## Finding the biaxial strain in the (11-20) plane that gives Al2AsP (P3m1) the right density

The aim here is to find the biaxial strain in the (11-20) plane at which the density of Al2AsP (P3m1) reaches 3.16 g/cm³, within 0.01 g/cm³. Calculations with PBE+D3 in CP2K 2026.2 provide the answer. Because runs can only be performed at -4.5, -3, -1.5 and 0 %, the question comes down to choosing among these settings.

Starting at 0 %, the calculation returns 3.04 g/cm³. So far the result is too low. Physics offers a guide here: stretching a crystal usually lowers its density. Following that hint, the next run uses −3 % and yields 3.16 g/cm³. This result is close enough to the target of 3.16 g/cm³, and the search stops.